This search finds the strain along [100] under uniaxial stress that gives Ga2InBi2P (I-4m2) a volume per atom of 29.295 Å³, within 0.020 Å³. Each run is a PBEsol calculation in VASP. Calculations are available only at -1, 0, +1 and +2 %.

At 0 %, the first run yields 29.241 Å³. It is known that stretching a crystal usually gives it more volume. The value so far is too low, so the search continues with +2 %, which yields 29.418 Å³. The linear estimate from the last two runs is about +0.6 %. The closest setting available is +1 %, which gives 29.326 Å³. No available setting reaches 29.295 Å³ within tolerance. The target lies between the results for 0 % and +1 %, and +1 % is the closer, at 29.326 Å³. A linear estimate places the target at about +0.6 %.